Which of 9 crystals that contain indium has a minimum direct gap of 2.558 eV, within 0.070 eV? The minimum direct gap is calculated for one candidate at a time, with r2SCAN+D4 in VASP. All structures were first relaxed with r2SCAN. The values were then calculated on these structures. The table below gives the known mean atomic mass of every candidate.

```
candidate          mean atomic mass (u)
AlInCu2O4 (P2/m)                     42
GaIn3P4 (R3m)                        67
AlGaInN3 (P2_1)                      42
AlIn2SbP2 (Imm2)                     73
Ga2In3P5 (Imm2)                      64
Ga2In3As5 (C2)                       86
GaInO3 (P6_3/mmc)                    47
GaInP2 (P3m1)                        62
Al4Ga3InN8 (Cm)                      34
```

The search was guided by earlier results for crystals that contain indium. In these, the minimum direct gap is mostly smaller where the mean atomic mass is higher.

1. The first calculation, for AlIn2SbP2, gives 0.689 eV.
2. The value is too low. The search moves to a lower mean atomic mass. Al4Ga3InN8, with 34 u, gives 2.571 eV.

This crystal is therefore the one sought.